The goal is a mean nearest-neighbour distance of 3.6009 Å for K3Sb (Fm-3m), with a tolerance of 0.0006 Å. We vary the biaxial strain in the (001) plane and calculate each case with PBEsol in Quantum ESPRESSO 7.5. Not every setting can be computed. The runs are limited to -3, -2, -1 and 0 %.

The first run, at 0 %, gives 3.6113 Å. Here the result is too high. Since stretching a crystal usually moves its atoms apart, we can tell where to look rather than guess. The next run uses -1 %, and it yields 3.6077 Å. A linear estimate from the last two runs puts the target at about -2.9 %. The closest setting we can use is -3 %, and it gives 3.5986 Å. The target lies between the results at -3 % and at -1 %. So the next run is at -2 %, between the two. It gives 3.6010 Å. This is within the tolerance of the target, so the search ends after four runs. Between the runs, an interpolation places exactly 3.6009 Å at about -2.04 %.